Locating a prescribed mean nearest-neighbour distance among crystals of space group Pmmm

The aim of this search is to find which of 12 crystals of space group Pmmm has a mean nearest-neighbour distance of 2.770 Å, within 0.040 Å. The mean nearest-neighbour distance is calculated for one candidate at a time with LDA in CP2K. The mean atomic mass of each candidate is already known and is listed in the following table.

| candidate | mean atomic mass (u) |
|---|---|
| Cd4TeSe2S | 95.9 |
| Y2ScInN4 | 49.2 |
| Sc3GaN4 | 32.6 |
| Sc2InN3 | 41.1 |
| ZrAlB4 | 26.9 |
| Hg3SiTe | 151.5 |
| Mg3CdF8 | 28.1 |
| GaCdCu | 81.9 |
| Mg2ZnCuO4 | 30.2 |
| AlGaCu | 53.4 |
| Sn3Sb | 119.5 |
| Pb3Sb | 185.8 |

Among crystals of space group Pmmm, earlier results indicate that a higher mean atomic mass mostly goes with a larger mean nearest-neighbour distance. The selection of candidates is guided accordingly.

The first candidate is AlGaCu, whose mean nearest-neighbour distance comes out as 2.468 Å.

Because the result is too low, a candidate with a higher mean atomic mass followed, namely Cd4TeSe2S with 95.9 u. The calculated value is 2.750 Å.

The result matches the target of 2.770 Å, so this is the crystal that was looked for.